# Which of the crystals of space group Cm has the wanted shear modulus

Find which of 12 crystals of space group Cm has a shear modulus within 4.00 GPa of 38.83 GPa. Each candidate is calculated in turn, using PBEsol in VASP 6.6.1. The following table lists the volume per atom for each candidate, taken from earlier calculations.

| candidate | volume per atom (Å³) |
|---|---|
| In6AsP5 | 25.838 |
| Al6AsP5 | 20.851 |
| Cd4Te3S | 31.681 |
| B4P3N | 10.107 |
| Cd4TeSe3 | 29.677 |
| MgSiO3 | 9.905 |
| ZnCdSe2 | 25.206 |
| NaPTeH2O3 | 15.029 |
| Al2In3SbP4 | 24.925 |
| Al3SbAsP | 23.957 |
| CaMg2CdSe4 | 28.645 |
| TaNb3As2P2 | 16.318 |

We are guided by earlier results for crystals of space group Cm: where the volume per atom is larger, the shear modulus is mostly lower.

1. The calculation for TaNb3As2P2, taken first, gives 105.35 GPa.
2. Above target, so the next candidate has a larger volume per atom. This is CaMg2CdSe4, at 28.645 Å³, giving 9.15 GPa.
3. A linear estimate from the last two results gives a volume per atom of roughly 24.842 Å³. The closest remaining candidate is Al2In3SbP4, at 24.925 Å³, which gives 33.56 GPa.
4. From the last two results, a straight line places the target at about 24.122 Å³ in volume per atom. We take Al3SbAsP (23.957 Å³) and obtain 36.97 GPa.

The result agrees with the target of 38.83 GPa within the tolerance, so this is the crystal sought.